# Finding a crystal with a chosen formation energy among crystals that contain zinc

The question is which of 11 crystals that contain zinc has a formation energy of -1.930 eV/atom, to within 0.070 eV/atom. To answer it, we calculate the formation energy candidate by candidate, using PBE in the unnamed plane-wave code. Each candidate's volume per atom is known from earlier calculations, as shown in this table:

```
candidate           volume per atom (Å³)
ZnPbTeSe (R3m)                     34.91
MgZn2O3 (P2/m)                      9.98
TiZn3 (Cu3Au type)                 15.08
Zn6Al3GaO12 (Cm)                   11.03
Zn6HgO7 (C2/m)                     11.19
K4ZnSbAs (R3m)                     40.68
ZnPt3O6 (Cmmm)                     11.57
MnZn3 (Cu3Au type)                 13.84
Zn2Cd3O5 (R-3m)                    12.13
ZnO (zinc blende)                  12.31
Mg3ZnO4 (Pm-3m)                     9.77
```

To choose well, we use what earlier results show for crystals that contain zinc, namely that a larger volume per atom mostly comes with a higher formation energy.

For ZnO, the first one we try, the formation energy is -1.413 eV/atom. That is too high, so next we try a crystal with a smaller volume per atom: Mg3ZnO4, whose volume per atom is 9.77 Å³. It gives -2.335 eV/atom. A straight line through the last two results puts the target at a volume per atom of about 10.89 Å³. Of the crystals left, Zn6Al3GaO12 comes nearest, with 11.03 Å³, and it gives -1.921 eV/atom. This is the one we were after, with the target of -1.930 eV/atom met, and the search ends after three runs.